At which thickness of a film with (11-20) faces the electron affinity of MgZnO2 (R-3m) reaches 4.29 eV, within 0.02 eV, is determined below by a series of LDA calculations in CP2K. The crystal structures had been relaxed beforehand with PBE. The available runs are restricted to the settings 4.6, 6.1, 7.6 and 9.1 Å.

A first calculation at 4.6 Å gives 4.60 eV.
Because the initial run was made at the extreme setting and its value was too high, the search could continue in one direction only. At 7.6 Å the value is 4.36 eV.
The direction of the last step was correct, but the target was not reached. Continuing to 9.1 Å gives 4.28 eV.
With this result the target of 4.29 eV is met within the tolerance, and the search ends.